At which biaxial strain in the (0001) plane would the minimum direct gap of PbI2 (CdI2 type) come to 2.00 eV, within 0.01 eV? We answered this with LDA runs in GPAW 26.7.0. Structural relaxation had been done separately, with PBE+D3(BJ). The available runs covered -3.6, -2.4, -1.2 and 0 % and no other settings.

A first run at -2.4 % gave 2.06 eV. Too high, with no direction known from one run: the next run was at -1.2 % and gave 2.03 eV. Following a straight line through the previous two runs to about 0.0 %, we ran at the nearest setting, 0 %, and obtained 2.00 eV. This was within the tolerance, and the search ended after three runs.